For Ba2ZrTiO6 (Pmm2), the uniaxial stress depends on the strain along [100] under uniaxial stress. Runs with PBEsol in VASP are used to find where it equals 2.73 GPa, within 0.40 GPa. The settings open to calculation are -1.6, -0.8, +0.8 and +1.6 %.

At −1.6 %, the calculation yields −4.47 GPa. The value so far is too low. It is known that more stretching needs more tensile stress. The next setting is therefore +0.8 %, on the side this points to. It gives 2.04 GPa. The last step went the right way but not far enough. The next run, further on at +1.6 %, gives 3.93 GPa. The results for +0.8 % and +1.6 % enclose the target of 2.73 GPa. These two settings are adjacent among those available. Neither is close enough to the target. The better of the pair is +0.8 %, at 2.04 GPa. A straight line through both results crosses the target at roughly +1.09 %.